The problem is to find which of 8 crystals of two elements has a c-axis thermal expansion coefficient at 300 K of 4.74 ×10⁻⁶/K, within 0.40 ×10⁻⁶/K. The c-axis thermal expansion coefficient at 300 K is calculated with r2SCAN in VASP 6.6.1, for one candidate at a time. Earlier work has established the Debye temperature of all candidates. The values are as follows.

```
candidate        elastic Debye temperature (K)
SiC (P6_3mc)                           1196.02
MoSi2 (P6_222)                          706.94
HgS (P3_221)                            136.45
ZrO2 (P4_2/nmc)                         523.21
Mg2Ge (P4/nmm)                          385.42
SiO2 (I-42d)                            503.99
TiO2 (I4_1/amd)                         600.83
SiC (wurtzite)                         1191.39
```

Among crystals of two elements, a higher Debye temperature has mostly gone together with a smaller c-axis thermal expansion coefficient at 300 K in earlier results. We use this tendency to choose among the candidates. The search starts at Mg2Ge, whose calculated c-axis thermal expansion coefficient at 300 K is 10.45 ×10⁻⁶/K. The value lies above the target, which points to a crystal with a higher Debye temperature. For MoSi2, with 706.94 K, the result is 5.38 ×10⁻⁶/K. The result exceeds the target. We therefore turn to SiC (wurtzite), whose Debye temperature is higher at 1191.39 K, and obtain 2.39 ×10⁻⁶/K. With these results in hand, the search ends without a match. Taken together with the rule that guided the search, the evidence places the wanted crystal's Debye temperature between 706.94 K and 1191.39 K, yet none of the untried candidates falls in that interval. The closest value found was that of MoSi2, at 5.38 ×10⁻⁶/K.